Target: a lattice parameter a of 10.358 Å for YScGa2N4 (Cm), with a tolerance of 0.006 Å. We vary the pressure and calculate each case with PET-OMAD-S in UPET. Only 0, 3, 6 and 9 GPa are possible settings for a run here.

We start at 9 GPa and get 10.278 Å.

So far the result is too low. The physics helps here: pressure usually shortens the lattice parameters. Following that, we run 3 GPa and obtain 10.356 Å. This is close enough to 10.358 Å, within the tolerance. The search ends after two runs.